## Looking through crystals of space group Cm for a given maximum zone-centre phonon frequency without LO shift

Using MACE-MPA-0 in MACE 0.3.16, we calculate the maximum zone-centre phonon frequency without LO shift of 14 crystals of space group Cm one by one until a value of 516.9 cm⁻¹, within 30.0 cm⁻¹, is found.

As a starting point, earlier calculations supply the volume per atom of each candidate, summarised below.

| candidate | volume per atom (Å³) |
|---|---|
| MgZrS3 | 22.465 |
| TaCrWAsP2 | 14.784 |
| Ta3NbSe10 | 28.250 |
| GaIn3As4 | 28.321 |
| MnCd5Te4Se2 | 33.768 |
| Ga2Cd3SnO8 | 13.365 |
| Al2Cd3SnO8 | 12.736 |
| YSc3Ga2N6 | 13.877 |
| LaY3Si6N8O6 | 12.257 |
| Co2NiCu | 11.198 |
| MgZn2HgO4 | 13.672 |
| MgHg5O6 | 17.408 |
| Ga3BP3N | 16.290 |
| Y2TaPO8 | 11.920 |

Earlier results for crystals of space group Cm show that those with a larger volume per atom mostly have a lower maximum zone-centre phonon frequency without LO shift. We use this to guide the choice among the candidates.

We begin with TaCrWAsP2, whose maximum zone-centre phonon frequency without LO shift comes out at 310.9 cm⁻¹.

This is too low, so the next candidate should have a smaller volume per atom. We take Y2TaPO8, with a volume per atom of 11.920 Å³, and obtain 890.0 cm⁻¹.

Drawing a straight line through the last two results, we expect the target near a volume per atom of 13.765 Å³. The closest remaining candidate is MgZn2HgO4 (13.672 Å³), which yields 496.6 cm⁻¹.

This is close enough to the target of 516.9 cm⁻¹, so this is the crystal we set out to find.